For Ce3ZrO8 (C2/m), the biaxial strain in the (100) plane giving a strain normal to the plane of -0.8 % (within 0.2 %) is determined by PBEsol calculations in the unnamed code. Calculations are available only at -1.5, -0.75, +0.75 and +1.5 %.

We start at -1.5 % and obtain 1.8 %. The value so far is too high. Since a crystal that is stretched in a plane usually gets thinner across it, the next setting is +0.75 %, which gives -0.8 %. The result meets the target of -0.8 % within tolerance, so the search stops here, after two runs.